Si2Sn (Cm): finding the share of Sn replaced by C that gives the wanted lattice parameter a

I want to know at which share of Sn replaced by C the lattice parameter a of Si2Sn (Cm) reaches 6.7390 Å, within 0.0700 Å. I answer this with PET-OMAD-S calculations in UPET. The available runs cover 0, 25, 50, 75 and 100 % and nothing in between.

The run at 0 % comes out at 7.0934 Å. My first run used a setting at one end of the available range, and the value came out too high. That left only the settings on one side. I ran 50 % next, and it gave 6.4056 Å. By a linear estimate from the last two runs, the target lies near 26 %. I run the closest available setting, 25 %, and get 6.7400 Å. That is close enough, so no further runs were needed.